# Finding a target minimum optical phonon frequency among crystals of space group R3m

Goal: pick, from 11 crystals of space group R3m, a crystal with a minimum optical phonon frequency of 34 cm⁻¹ within 5 cm⁻¹. The minimum optical phonon frequency comes from PBE+D3(BJ) runs in the unnamed plane-wave code, one candidate at a time. We already know the bulk modulus of each candidate from earlier calculations, listed here.

\begin{tabular}{lr}
\hline
candidate & bulk modulus (GPa) \\
\hline
Cd2PCl & 33.4 \\
MoSeS & 59.8 \\
Al2TeSe & 27.9 \\
ScBiTe2Se & 40.9 \\
Cd2AsCl & 30.5 \\
BiAsTe2Se & 41.5 \\
InSe & 27.1 \\
Ga2TeSe & 28.8 \\
BiSbS3 & 37.7 \\
ReTeS & 54.5 \\
ReSeS & 55.4 \\
\hline
\end{tabular}

For crystals of space group R3m, earlier results link a higher bulk modulus to a higher minimum optical phonon frequency in most cases, and the search follows this trend.

1. First, ScBiTe2Se yields 42 cm⁻¹.
2. Above target. Next comes BiSbS3, with a lower bulk modulus (37.7 GPa), and the result is 49 cm⁻¹.
3. Against expectation, BiSbS3 shifts the result away from the target. We conclude that bulk modulus alone does not control it and continue. To bring the value down, we pick a crystal with a lower bulk modulus, Cd2PCl at 33.4 GPa. It gives 33 cm⁻¹.

This crystal fits the target of 34 cm⁻¹, and the search stops here.